# Finding the strain along [0001] under uniaxial stress that gives HfSe2 (CdI2 type) a chosen uniaxial stress

The task here is to find the strain along [0001] under uniaxial stress that brings the uniaxial stress of HfSe2 (CdI2 type) to -1.106 GPa, with a tolerance of 0.100 GPa. The answer comes from calculations with PET-OMat-S+D3(BJ) using UPET 0.3.1. Calculations are available only at the following settings: -2, -1, +1 and +2 %.

Our starting point is +1 %, which gives 0.428 GPa. The value so far is too high. Since more stretching needs more tensile stress, the next setting should lie on the side this indicates, so we try -2 %. It gives -1.151 GPa. This is within the tolerance of the target, so the search ends here.